# A search over the pressure for a chosen change in volume per atom of YScAlN3 (I4mm)

For YScAlN3 (I4mm), the goal is a change in volume per atom of -4.777 % within 0.200 %, and PBE calculations in VASP 6.6.1 are used to find the pressure that achieves it. Only the settings 3, 6, 9 and 12 GPa were available for the calculations, and any answer must be drawn from them.

The search opens with a run at 3 GPa, which gives -1.734 %. With the first run at a limit of the range and its value too high, the search could move in one direction only. It turned next to 9 GPa, and the result was -4.747 %. This meets the target of -4.777 % within the tolerance, and the search stops.